To find which of 13 crystals that contain bromine reaches a formation energy of −1.03 eV/atom (within 0.05 eV/atom), candidates were run one by one with rVV10 in VASP. For each candidate, the volume per atom is already known from earlier calculations:

| candidate | structure | volume per atom (Å³) |
|---|---|---|
| TiPBr | P3m1 | 22.48 |
| GaNiS2Br2 | Pmm2 | 22.10 |
| TiGaS2Br2 | Pmm2 | 23.87 |
| SrPbPBr | Pmm2 | 41.30 |
| CrGaS2Br2 | Pmm2 | 23.18 |
| ZrPtSb2Br2 | Pm | 27.38 |
| H3CBr | P2_1/c | 13.17 |
| SiH22C16Br6N2F2 | P-1 | 11.68 |
| WBrN | P-6m2 | 15.54 |
| ReBrN | P-6m2 | 14.97 |
| CoSBr | Pmmn | 20.08 |
| AlGaS2Br2 | Pmm2 | 23.21 |
| LuSBr | Pmmn | 28.03 |

Earlier results for crystals that contain bromine show that those with a larger volume per atom mostly have a lower formation energy. This guides the choice of candidates.

Run 1: H3CBr, with −0.26 eV/atom. Too high. Moving to a larger volume per atom, the next candidate is TiPBr (22.48 Å³), which gives −0.94 eV/atom. From the last two results, a linear estimate calls for a volume per atom of roughly 23.71 Å³. Next is TiGaS2Br2, with 23.87 Å³, returning −1.12 eV/atom. Next, CrGaS2Br2, picked for its smaller volume per atom of 23.18 Å³ because the last value was too low. It returns −0.85 eV/atom. Next, AlGaS2Br2, picked for its larger volume per atom of 23.21 Å³ because the last value was too high. It returns −1.01 eV/atom. Target of −1.03 eV/atom met. This crystal is the one the search was after.